Adjusting pressure to reach a specified mean nearest-neighbour distance in Al2AsP (P3m1)

The aim is to find the pressure at which Al2AsP (P3m1) has a mean nearest-neighbour distance of 2.4003 Å, within 0.0010 Å. Each run is a PBE calculation in GPAW. Calculations are limited to 0, 0.5, 1, 1.5 and 2 GPa.

At 0 GPa, the result is 2.4194 Å. The result so far is too high, and pressure usually brings the atoms closer together. This points to 1 GPa. Result: 2.4093 Å.

From the last two runs, a linear estimate gives roughly 1.89 GPa. The closest setting that can be used is 2 GPa. It yields 2.3997 Å. This is within the tolerance, and the search ends after three runs.